### Finding the biaxial strain in the (0001) plane that gives MgO (wurtzite) a chosen maximum zone-centre phonon frequency without LO shift

At which biaxial strain in the (0001) plane does the maximum zone-centre phonon frequency without LO shift of MgO (wurtzite) come to 502 cm⁻¹, within 1 cm⁻¹? The following runs with PBE in Quantum ESPRESSO settle this. The available settings are 0, +0.75, +1.5 and +2.25 %. Calculations at any other setting cannot be requested.

We start at 0 % and obtain 516 cm⁻¹.

With the first result too high and the first setting already at the edge of the range, there is only one direction left to search. Running +0.75 % next gives 511 cm⁻¹.

Fitting a straight line to the last two runs places the target at about +2.10 %. We take +2.25 %, the nearest available setting, which yields 503 cm⁻¹.

The result is within the tolerance, which ends the search.